**A worked example: share of Tl replaced by In and the mean nearest-neighbour distance of CsTlI2 (P-3m1)**

Here we search for one setting. What share of Tl replaced by In brings the mean nearest-neighbour distance of CsTlI2 (P-3m1) to 3.6659 Å? We accept any result within 0.0010 Å. The runs use VASP 6.6.1 with PBE. We can only run the calculation at a fixed set of settings. These are 0, 25, 50, 75 and 100 %.

Our starting point is 25 %. There the value is 3.6754 Å. That is too high. One run does not tell us which way to go. So we make a second run, at 0 %. It gives 3.6853 Å. Fit a straight line to the last two points. The target falls at roughly 49 %. So we run at 50 %, the nearest setting. We get 3.6698 Å. The last step went the right way, but not far enough. So we go further, to 75 %. It gives 3.6665 Å. This is within the tolerance, and the search ends. In total we made four runs.